# Crystals that contain scandium with a chosen effective hole mass

The aim is to find, among 13 crystals that contain scandium, a crystal whose effective hole mass is 0.696 mₑ, to within 0.050 mₑ. Candidates are calculated one after the other using PBE in VASP 6.6.1. The table below lists the band gap of each candidate, taken from earlier calculations.

| candidate | band gap (eV) |
|---|---|
| ScGa6InN8 (P-42m) | 1.47 |
| CsKScAgCl6 (F-43m) | 3.27 |
| ScIn2N3 (P-3m1) | 1.00 |
| ScInN2 (P-3m1) | 0.71 |
| La2ScInO6 (R3) | 3.94 |
| ScInN2 (P-4m2) | 1.20 |
| Sc4InN5 (I4/m) | 0.98 |
| ScAlGaBP4 (P1) | 0.85 |
| ScAlInN3 (P2_1/m) | 1.72 |
| ScAuSeS (R3m) | 0.77 |
| Sc3AlN4 (C2/m) | 0.32 |
| Sc3AlGa2B2N8 (C2) | 2.44 |
| ScInN2 (I-42d) | 1.80 |

The choice here is guided by earlier results for crystals that contain scandium, where a larger band gap has mostly come with a larger effective hole mass.

1. Starting with La2ScInO6, the calculation gives 1.935 mₑ.
2. Too high. Moving to a smaller band gap, the next choice is ScAlInN3 (1.72 eV), which yields 0.665 mₑ.

The result falls within the tolerance, so this crystal is the answer and no more candidates need checking.